**Finding the pressure that gives InCo4Bi (P-6m2) the lattice parameter a we want**

We want to find the pressure at which InCo4Bi (P-6m2) has a lattice parameter a of 4.267 Å, give or take 0.006 Å. To get there, we run PET-OMat-S in UPET. Keep in mind that the choices are 0, 3, 6 and 12 GPa. We can't do a run at any other setting.

At 0 GPa, the result is 4.384 Å. The value so far is too high, and we know that pressure usually shortens the lattice parameters. That points us to 6 GPa, which gives 4.320 Å. A straight line through the last two runs hits the target at about 11.0 GPa. The nearest setting we can use is 12 GPa, which gives 4.269 Å. This is close enough to 4.267 Å, within the tolerance, so the search is done after three runs.